Which of 14 crystals that contain zinc has a mean nearest-neighbour distance of 2.4719 Å, within 0.0300 Å? The mean nearest-neighbour distance is calculated with HSE06 in VASP 6.6.1, one candidate at a time.

Each candidate is listed with its mean atomic mass, which is known beforehand.

| candidate | structure | mean atomic mass (u) |
|---|---|---|
| ZnBeS2 | Pmc2_1 | 34.6 |
| Mg3ZnSe4 | P-43m | 56.8 |
| ZnS | wurtzite | 48.7 |
| ZnAlPSe | R3m | 50.6 |
| V2Zn2O7 | C2/m | 31.3 |
| ZnTe | zinc blende | 96.5 |
| CsZnAs | P-6m2 | 91.1 |
| Mg2ZnAl3Sb3Te3 | Cm | 78.6 |
| ZnSnO3 | I4/mcm | 46.4 |
| ZnSiO3 | R-3 | 28.3 |
| ZnAlSbTe | R3m | 85.4 |
| Zn2AlCuTe4 | I-4 | 91.5 |
| ZnSnAsP | I2_12_12_1 | 72.5 |
| ZnSiSbAs | I2_12_12_1 | 72.5 |

Among crystals that contain zinc, those with a higher mean atomic mass have mostly been found to have a larger mean nearest-neighbour distance as well. The choice is guided accordingly.

The first crystal calculated is ZnTe, with a mean nearest-neighbour distance of 2.6604 Å. Too high a value calls for a lower mean atomic mass, and Mg2ZnAl3Sb3Te3, with 78.6 u, is calculated next, yielding 2.6869 Å. The result for Mg2ZnAl3Sb3Te3 moved away from the target, contrary to the rule of thumb, so the mean atomic mass is evidently not the only factor. The search is continued. As the value lies above the target, ZnSnAsP is selected, having a lower mean atomic mass of 72.5 u. It gives 2.4539 Å. The search is ended here, since this crystal is the one sought. It was found after three runs.